On the choice of strain along [1-100] under uniaxial stress that gives ScV2BrN2 (P-6m2) a desired volume per atom

The question here is at which strain along [1-100] under uniaxial stress the volume per atom of ScV2BrN2 (P-6m2) reaches 13.22 Å³, within 0.02 Å³, and calculations with PW91 in SIESTA are used to answer it. Only the settings 0, +1.5, +3 and +4.5 % are open to calculation, which means that the value in question has to be located within this fixed set.

A first calculation at +3 % yields 13.46 Å³. It is known that stretching a crystal usually gives it more volume. With the current value too high, this fixes the side on which the search must continue, and the run with 0 % returned 13.21 Å³. This lies within the tolerance, and the search ends here. Interpolating between the runs, one would reach exactly 13.22 Å³ at about +0.12 %.